Which biaxial strain in the (0001) plane gives Ga3InTe2Se2 (P3m1) a density of 5.37 g/cm³, within 0.01 g/cm³? Calculations with vdW-DF-cx in SIESTA 5.4.2 settle this. We pick the answer from -2.4, -1.6, -0.8 and 0 %, because those are the only settings we can run.

At 0 %, the first calculation yields 5.29 g/cm³.

With the value too low, we turn to -0.8 %, because stretching a crystal usually lowers its density. This run gives 5.35 g/cm³.

The last step goes the right way but not far enough, so we continue to -2.4 %. It gives 5.48 g/cm³.

The target lies between the results at -2.4 % and -0.8 %, so we try -1.6 %, which lies between them. It gives 5.42 g/cm³.

Between -1.6 % and -0.8 % there is no further setting to try, and neither result falls within the tolerance of the target. The best we have is -0.8 %, which gives 5.35 g/cm³. Interpolating linearly, 5.37 g/cm³ would lie at about -1.03 %.

The following table collects the runs described above in the order in which they were carried out.

| strain (%) | density (g/cm³) |
|---|---|
| 0 | 5.29 |
| -0.8 | 5.35 |
| -2.4 | 5.48 |
| -1.6 | 5.42 |